### Pressure as a means of fixing the density of CdCu2SiTe4 (I-42m)

Target: a density of 5.91 g/cm³ ± 0.03 g/cm³ for CdCu2SiTe4 (I-42m). Parameter varied: pressure. Method: PBEsol, VASP. No setting other than 0, 2, 4 and 8 GPa can be used in the runs.

First setting: 8 GPa. Result: 6.59 g/cm³. At this stage the result is too high, and pressure raises the density. Setting 2 GPa is therefore run next. It gives 6.10 g/cm³.

A straight line through the last two runs reaches the target at about -0.3 GPa. The nearest available setting is 0 GPa, which gives 5.90 g/cm³. With this result inside the tolerance, the search is concluded.

The following table lists the runs in full, in the order in which they were done.

| pressure (GPa) | density (g/cm³) |
|---|---|
| 8 | 6.59 |
| 2 | 6.10 |
| 0 | 5.90 |